An electron affinity of 3.06 eV, to within 0.20 eV, is sought among 13 films with (001) faces. One candidate at a time is calculated with PBE in GPAW 26.7.0.

Values of the band gap are available for all candidates from earlier calculations. They are set out in the following table.

```
candidate      crystal structure                    film  band gap (eV)
MgC2(001)                 I4/mmm                  11.3 Å           2.41
Si2SnO6(001)                C2/c                  10.2 Å           1.42
BaF2(001)                   Pnma                   4.0 Å           6.25
NaBiSe2(001)               Fd-3m                   9.1 Å           1.25
Ge(001)                  diamond         7.2 Å, H-capped           1.36
TlBr(001)              rock salt                   6.8 Å           3.01
ZrO2(001)                 P2_1/c                   5.3 Å           3.91
ZrTiO4(001)                 P2_1                  10.3 Å           2.67
BaSe(001)              rock salt                  16.7 Å           1.91
KSbS2(001)                  C2/c                   5.9 Å           1.53
BiSeCl(001)                 Pnma                   7.8 Å           1.78
Si5Se2O8(001)                  –  9 Å, Se at the surface           2.39
ZnSnO3(001)                 C2/m                  15.3 Å           1.63
```

For films with (001) faces, a smaller electron affinity has mostly been found together with a larger band gap in earlier results, and candidates are chosen on this basis. The first candidate is BaF2(001), and its electron affinity comes out as 1.41 eV. As the value lies below the target, ZrO2(001) is selected, having a smaller band gap of 3.91 eV. It gives 3.13 eV. This crystal is accordingly taken as the one that was looked for, and no further crystals are examined.